Finding the biaxial strain in the (11-20) plane that gives MgCdSeS (P3m1) a chosen volume per atom

The question is at which biaxial strain in the (11-20) plane the volume per atom of MgCdSeS (P3m1) reaches 26.440 Å³, within 0.020 Å³. Calculations with PBE in GPAW answer it. The permitted settings are 0, +0.5, +1 and +1.5 %. Runs at other settings are not possible.

Starting at 0 % gives a value of 26.322 Å³.

It is known that stretching a crystal usually gives it more volume. The value reached so far is too low. The next run therefore uses +0.5 %. Its result is 26.451 Å³.

This lies within the tolerance, and the search ends.

Interpolating between the runs gives about +0.457 % for exactly 26.440 Å³.